At what biaxial strain in the (0001) plane does the minimum direct gap of LaCuO2 (R-3m) reach 2.47 eV, within 0.02 eV? To be settled by rev-vdW-DF2 calculations in CP2K 2026.2. Only -2.4, -1.2, 0, +1.2 and +2.4 % can be run, and nothing else is available.

First run at 0 %: 2.66 eV. Result above target, direction not yet known. A further run at +1.2 % gives 2.57 eV. The last two runs, joined by a straight line, meet the target at roughly +2.5 %. Using +2.4 %, the nearest available, gives 2.47 eV. This is close enough to 2.47 eV, so the search ends here, after three runs.